The target is a mean nearest-neighbour distance of 2.9971 Å, within 0.0500 Å. There are 10 crystals that contain rubidium to choose from. Each is calculated in turn with AM05 in SIESTA. The following table lists the candidates with their mean atomic mass, known beforehand.

| candidate | structure | mean atomic mass (u) |
|---|---|---|
| Rb2KTaNb2O9 | P3m1 | 48.05 |
| Rb3K3Cu2O2 | P-4m2 | 53.28 |
| RbNaF2 | P4/mmm | 36.61 |
| RbCaIBr2 | Pmma | 82.45 |
| Rb2Se2SN2O3 | Pm | 43.69 |
| Rb3K3Ag2O2 | P-4m2 | 62.14 |
| RbLaO2 | R-3m | 64.09 |
| Cs3Rb2Ca2As3 | Imm2 | 87.46 |
| Rb2CdPbF6 | P4/mmm | 60.45 |
| RbPH2O4 | P2_1/m | 22.81 |

Among crystals that contain rubidium, a higher mean atomic mass mostly goes with a larger mean nearest-neighbour distance. This follows from earlier results and guides the search.

The first candidate is RbPH2O4. Its mean nearest-neighbour distance comes out at 1.4499 Å. Too low. A crystal with a higher mean atomic mass is next. RbCaIBr2 has 82.45 u and gives 3.0243 Å. This matches the target of 2.9971 Å. The search stops with this crystal.